# Selecting one of the crystals of three elements by its minimum direct gap

The question was which of 9 crystals of three elements had a minimum direct gap of 0.897 eV, within 0.070 eV. The minimum direct gap was calculated with optB88-vdW in CP2K 2026.2, one candidate at a time.

The table below lists the formation energy of the candidates, taken from earlier calculations.

```
candidate  structure  formation energy (eV/atom)
Sc2Ge2Te5      P-3m1                     -0.7256
GaInS2         P-3m1                     -0.6982
LiAlS2          R-3m                     -1.4911
LiCuCl2       P4/mmm                     -1.2674
CdGe2I6        P-3m1                     -0.8180
Y2Ge2Te5       P-3m1                     -0.8367
KLaTe2          R-3m                     -1.5773
Mg4As2Se       P-6m2                     -0.6491
BiSbBr6           R3                     -0.9798
```

Previous results had indicated that, among crystals of three elements, a higher formation energy usually meant a smaller minimum direct gap, and candidates were chosen with this in view.

For Y2Ge2Te5, the first candidate, the minimum direct gap was 1.005 eV.

As the value was above the target, CdGe2I6 was calculated next, having a higher formation energy, -0.8180 eV/atom. It gave 2.171 eV.

For CdGe2I6, the value moved away from the target rather than toward it. This showed that the formation energy did not decide everything, and the search was continued. As the value was above the target, GaInS2 was calculated next, having a higher formation energy, -0.6982 eV/atom. It gave 0.632 eV.

A straight line through the last two results put the target at a formation energy of about -0.7188 eV/atom. Of the candidates left, Sc2Ge2Te5 came nearest, at -0.7256 eV/atom, and it gave 0.880 eV.

It was thus the crystal that had been looked for, with a result matching the target of 0.897 eV.